Which of 10 crystals of space group P2/m has a shear modulus of 24.64 GPa, within 1.00 GPa? The shear modulus is calculated with MACE-MPA-0+D3(BJ) in MACE 0.3.16, one candidate at a time.

The formation energy of each candidate is known from earlier calculations and is listed below.

| candidate | formation energy (eV/atom) |
|---|---|
| BiSbTe2Se | -0.27 |
| HfPtS4 | -0.97 |
| Sc2AlInN4 | -1.29 |
| ZrHf2SnS8 | -1.37 |
| GaInCu2O4 | -1.35 |
| ZrPtS4 | -0.92 |
| TiPtS4 | -0.83 |
| CdPbI4 | -0.92 |
| ZrSn3S8 | -0.80 |
| BiSbTe3 | -0.20 |

Earlier results for crystals of space group P2/m show that a higher formation energy mostly comes with a lower shear modulus. This trend guides the choice of candidates. The search starts with BiSbTe3, which gives 18.01 GPa. The result is too low. The next candidate, ZrSn3S8, has a lower formation energy (-0.80 eV/atom) and gives 25.34 GPa. This matches the target within the tolerance, so this crystal is the one sought.